For TiC (rock salt), we look for the pressure at which the lattice parameter a comes to 4.277 Å, allowing a deviation of 0.002 Å. Each run uses AM05 in VASP 6.6.1. Calculations are available only at the following settings: 0, 3, 6 and 9 GPa.

A first calculation at 0 GPa returns 4.292 Å.

Recall that pressure usually shortens the lattice parameters. The value so far being too high, the next run takes 3 GPa, and the result is 4.277 Å. That value lies close enough to the target of 4.277 Å, and the search stops after two runs.